One candidate at a time, AM05 calculations in Quantum ESPRESSO 7.5 give the band gap of 12 crystals of space group R-3m until one reaches 1.931 eV, within 0.100 eV. These calculations used structures already relaxed with PBEsol.

Candidates with their known mean atomic mass:

| candidate | mean atomic mass (u) |
|---|---|
| ZrHfO4 | 56 |
| LiAlO2 | 16 |
| Mg3ZnS4 | 33 |
| Hg4Sb | 185 |
| ZrHfS4 | 66 |
| Al10Cu4Ru | 42 |
| Mg3ZnSe4 | 57 |
| NaLaSe2 | 80 |
| TiTaNb2N4 | 59 |
| Zr4HfO10 | 47 |
| InAgO2 | 64 |
| LaNi3 | 79 |

The choice rests on earlier results for crystals of space group R-3m. There, the band gap is mostly smaller where the mean atomic mass is higher. A first run on ZrHfS4 returns a band gap of 0.000 eV. Too low. A crystal with a lower mean atomic mass comes next: Mg3ZnS4, at 33 u. It gives 1.690 eV. The last two points suggest, on a straight line, a mean atomic mass of about 28 u. With 16 u, LiAlO2 is the closest remaining choice, giving 6.366 eV. In total, three runs were made. Following the rule that guided the search, the results point to a mean atomic mass between 16 u and 33 u. No untried candidate has a mean atomic mass there. The closest one was Mg3ZnS4, at 1.690 eV. This ends the search without a match.